We look among 11 crystals that contain boron for one with a formation energy of −1.29 eV/atom, within 0.09 eV/atom. Each candidate is calculated separately with rev-vdW-DF2 in Quantum ESPRESSO.

Previous calculations have already given the mean nearest-neighbour distance of all candidates, summarised below.

| candidate | mean nearest-neighbour distance (Å) |
|---|---|
| Al2GaB3N6 (P3m1) | 1.7295 |
| BSbP2 (P-3m1) | 2.1277 |
| GaBSbN (P3m1) | 2.1904 |
| AlBPN (P-6m2) | 2.0825 |
| B4P3N (Imm2) | 1.6446 |
| GaB5Sb3N3 (P-6m2) | 1.9857 |
| AlBN2 (Cm) | 1.5919 |
| BN (R3m) | 1.4502 |
| BAs (P6_3/mmc) | 1.9477 |
| ScAlB2N4 (P3m1) | 1.7248 |
| InBN2 (P-62m) | 1.6383 |

Previous results for crystals that contain boron indicate that the formation energy is mostly higher when the mean nearest-neighbour distance is larger. That helps us choose among the candidates. The first calculation, for AlBPN, gives 1.16 eV/atom. That is too high, so the next candidate has a smaller mean nearest-neighbour distance: BN, with 1.4502 Å. It gives −1.35 eV/atom. With −1.35 eV/atom, BN is close enough to −1.29 eV/atom. The search took two runs.